**Search for the strain along [100] under uniaxial stress at which WMoSe2S2 (Pm) reaches a target volume per atom**

Runs with PBE+D3(BJ) in VASP 6.6.1 determine at which strain along [100] under uniaxial stress the volume per atom of WMoSe2S2 (Pm) comes to 18.65 Å³, within 0.02 Å³. Calculations can be run at 0, +1.5, +3 and +4.5 % only.

At +3 % the result is 18.81 Å³.

So far the result is too high, and because stretching a crystal usually gives it more volume, the search moves to +1.5 %: 18.65 Å³. That meets the target: +1.5 %, with 18.65 Å³.